Calculations with PET-MAD-S 1.6+D3(BJ) in UPET 0.3.1 were used to determine at which strain along [001] under uniaxial stress the volume per atom of ZrHfSe2S2 (Cm) came to 24.105 Å³, within 0.020 Å³. Runs were possible at 0, +0.75, +1.5 and +2.25 % and at no intermediate or further settings.

Starting at 0 %, the first result was 23.886 Å³.
At this stage the result was too low. It is known that stretching a crystal usually gives it more volume, so the search moved to +0.75 %. There the value was 23.995 Å³.
A straight line through the last two runs reached the target at about +1.51 %. The nearest available setting was +1.5 %, which gave 24.104 Å³.
This met the target within the tolerance, which concluded the search.

All runs described above are listed below in the order in which they were carried out.

| strain (%) | volume per atom (Å³) |
|---|---|
| 0 | 23.886 |
| 0.75 | 23.995 |
| 1.5 | 24.104 |